## Candidates from crystals of space group I4/mcm with a prescribed lattice parameter a

The aim of this search is to identify, among 11 crystals of space group I4/mcm, one whose lattice parameter a equals 5.8097 Å to within 0.0200 Å. Each candidate was calculated individually with LAMMPS at the rigid-ion Morse level.

Known values of mean atomic mass for the candidates are collected in the table below.

| candidate | mean atomic mass (u) |
|---|---|
| SrZrO3 | 45.37 |
| MgZrO3 | 32.71 |
| CaTiO3 | 27.19 |
| BaSnO3 | 60.81 |
| MgGeO3 | 28.99 |
| ZrZnO3 | 40.92 |
| Ba3SiO5 | 57.79 |
| BaZrO3 | 55.31 |
| SrSnO3 | 50.87 |
| MgSnO3 | 38.20 |
| ZnSnO3 | 46.42 |

The choice of the next candidate draws on earlier results for crystals of space group I4/mcm, in which a higher mean atomic mass was mostly accompanied by a larger lattice parameter a.

The first candidate is MgSnO3, for which the lattice parameter a comes out at 5.5363 Å. As the result falls short of the target, we turned to SrZrO3, whose mean atomic mass is higher (45.37 u). The calculated value is 5.8152 Å. This crystal is therefore the one sought, and the search ends here.